Tuning the density of LuB2 (P6/mmm) by share of Lu replaced by Zr

Calculations with PBEsol in ABINIT are used to determine the share of Lu replaced by Zr at which LuB2 (P6/mmm) has a density of 10.093 g/cm³, within 0.200 g/cm³. Runs can be carried out at 0, 33.3, 66.7 and 100 %, and at no other settings.

For the first run, at 33.3 %, the value obtained is 8.848 g/cm³. This is below the target, and a single run does not show in which direction to move, so a second run is made at 0 %. It gives 10.034 g/cm³. The result is close enough to the target value of 10.093 g/cm³, so the search ends after two runs.